The task is to tune the biaxial strain in the (110) plane for SiO2 (I-42d) until its minimum direct gap is 6.9 eV, give or take 0.1 eV. Each run is an r2SCAN calculation in VASP. Only -4.5, -3, -1.5 and 0 % can be used as settings.

At 0 %, the first run gives 6.5 eV. As the first run was made at an end of the range and fell short, there is just one direction left to explore. Trying −1.5 % gives 6.6 eV. The last step went the right way, but not far enough. So we go further, to −3 %. This gives 6.7 eV. The value moved the right way. It is still short of the target. At −4.5 %, further on, it is 6.9 eV. The result lies within the tolerance, so the search is over.